### Au5Sn (R32): volume per atom against strain along [0001] under uniaxial stress

Problem: find the strain along [0001] under uniaxial stress for which the volume per atom of Au5Sn (R32) equals 18.29 Å³ within a tolerance of 0.01 Å³. Calculations use HISS in the unnamed code. Consider only -0.75, 0, +0.75 and +1.5 %, since runs at any other setting are not possible here.

Start with +1.5 %. The result is 18.37 Å³. The current result is too high. It is known that stretching a crystal usually gives it more volume. The search therefore moves to +0.75 %, which gives 18.32 Å³. From the last two runs, a linear estimate gives +0.30 %. The run at the nearest setting, 0 %, yields 18.28 Å³. The value 18.28 Å³ at 0 % satisfies the condition. The search ends after three runs.

For reference, every run is collected in the following table, in order of execution.

| strain (%) | volume per atom (Å³) |
|---|---|
| 1.5 | 18.37 |
| 0.75 | 18.32 |
| 0 | 18.28 |